Young's modulus across crystals that contain oxygen: a search for a target value

Among 13 crystals that contain oxygen, we look for a Young's modulus of 124.7 GPa within 6.0 GPa, computing each candidate with LDA in VASP. We take the formation energy of each candidate from earlier calculations and collect it in the table below.

| candidate | structure | formation energy (eV/atom) |
|---|---|---|
| Sc2AlGaO6 | P-6m2 | −3.3969 |
| MgZn2CdO4 | P4/mmm | −1.8364 |
| BaZr2PbO6 | Pmm2 | −3.2582 |
| AlAgO2 | R-3m | −2.3267 |
| MgP2O6 | C2/m | −2.5623 |
| Mg2CdO3 | P-3m1 | −2.4679 |
| BaSrTi2O6 | Fm-3m | −3.5556 |
| Zn4SO7 | F-43m | −1.2551 |
| GaInCu2O4 | P2/m | −1.4889 |
| Ba2TaFeO6 | P4/mmm | −2.9287 |
| LaScAlBiO6 | R3 | −3.2221 |
| Li2NbBiO6 | R3 | −2.1671 |
| Zn4WO7 | F-43m | −1.9040 |

Among crystals that contain oxygen, a higher formation energy has mostly gone together with a lower Young's modulus in earlier results, and the search makes use of this.

Candidate one is Zn4WO7, which yields 102.2 GPa.

The result lies below the target. We move to a lower formation energy and choose Li2NbBiO6 (−2.1671 eV/atom), which yields 87.3 GPa.

Against the rule of thumb, Li2NbBiO6 takes us further from the target, so the formation energy alone does not decide. The search goes on. Since the result is too low, we go to a lower formation energy: MgP2O6, at −2.5623 eV/atom, gives 121.2 GPa.

The value meets the target of 124.7 GPa within the tolerance, so this crystal is the one we want.